### Selection from crystals that contain niobium for a given elastic constant C33

9 crystals that contain niobium are candidates. Target elastic constant C33: 579 GPa, within 9 GPa. Each is calculated in turn with PET-MAD-S 1.6 in UPET.

Formation energy for each candidate, from earlier calculations:

```
candidate  structure  formation energy (eV/atom)
Nb2Mo2CN3       P3m1                      -0.700
TaNbGe2       P4/mmm                      -0.045
Hf2TaNbC4     P4/mmm                      -0.924
ZrNb3WC5         R3m                      -0.597
TiTaNbC3        I4mm                      -0.860
NbVN2           P3m1                      -1.005
NbW2Si5Ge       I4mm                      -0.301
TaNb2CN2       P-6m2                      -1.085
TaNb2Mo3      P4/mmm                      -0.135
```

In earlier results for crystals that contain niobium, the elastic constant C33 is mostly lower when the formation energy is higher. This is used to pick candidates.

Beginning with NbW2Si5Ge, the result is 439 GPa.

That is too low, so the next candidate has a lower formation energy: Nb2Mo2CN3, with -0.700 eV/atom. It gives 571 GPa.

This crystal lies within tolerance of the target, and the search is complete.